The following question is considered: at which biaxial strain in the (11-20) plane is a mean nearest-neighbour distance of 1.985 Å obtained for Mn3TeO6 (R-3), within 0.001 Å? It is answered by calculations with PBEsol in VASP. The settings open to calculation are restricted to -2.25, -1.5, -0.75 and 0 %.

A value of 1.980 Å results from the first run, at −2.25 %. Because the current result is too low and stretching a crystal usually moves its atoms apart, the search proceeds to −1.5 %. The value found there is 1.985 Å. This is within the tolerance, and the search ends.